At what pressure does the lattice parameter c of Cd3Te2S (Cm) reach 8.948 Å, within 0.006 Å? We answer this with calculations using PBE in Quantum ESPRESSO. Only the following settings are available for runs: 0, 0.5, 1 and 2 GPa.

At 0.5 GPa, the starting point, the result is 9.041 Å.
Because pressure usually shortens the lattice parameters, a result that is too high points toward 2 GPa. Running at 2 GPa, we obtain 8.949 Å.
That is within the tolerance, and the search is complete.